## A search over pressure for a chosen lattice parameter c of Sr2IrO4 (I4/mmm)

Calculations with r2SCAN in VASP were used to determine at which pressure the lattice parameter c of Sr2IrO4 (I4/mmm) came to 12.5805 Å, within 0.0070 Å. Runs could be performed only at 0, 1.5, 3 and 4.5 GPa.

The first value obtained, at 0 GPa, was 12.6781 Å.
The result up to this point had been too high. As pressure usually shortens the lattice parameters, 3 GPa lay on the side that should correct this, and it gave 12.5832 Å.
The result lay within the tolerance of the target, so the search for 12.5805 Å was complete after two runs.